Candidates are calculated one after another until one has a density of 6.86 g/cm³, within 0.20 g/cm³. The pool holds 12 crystals of four elements. The method is SevenNet-0 in SevenNet.

The following table lists each candidate with its mean atomic mass.

| candidate | mean atomic mass (u) |
|---|---|
| ScZn4AlO7 (P6_3/mmc) | 34.3 |
| Sc2GaBN4 (Pm) | 28.3 |
| NiAuPd4Sn2 (Pmmm) | 114.8 |
| BaNb2PbO6 (P4/mmm) | 62.6 |
| AlGaIn2Se6 (Cm) | 80.0 |
| Cd2SeSO8 (Amm2) | 38.7 |
| Ti2Al3IrRu4 (P4mm) | 77.3 |
| Ba2ScTaO6 (Pmm2) | 59.7 |
| HfTi2Pb3O9 (Cmm2) | 69.3 |
| LaLuPCl (R3m) | 95.1 |
| La3YSc4O12 (Pm) | 43.9 |
| SrNbAl2O6 (I-42m) | 33.0 |

The choice of candidate follows a rule for crystals of four elements. In earlier results, a higher mean atomic mass mostly came with a higher density.

For La3YSc4O12, the first candidate, the density is 5.46 g/cm³. A result that is too low calls for a higher mean atomic mass. The candidate BaNb2PbO6 has 62.6 u. It yields 7.39 g/cm³. The linear estimate from the last two results is a mean atomic mass of roughly 57.5 u. Ba2ScTaO6, with 59.7 u, is the closest of those left, and its result is 6.84 g/cm³. With this result the search is complete after three runs. This crystal is the answer.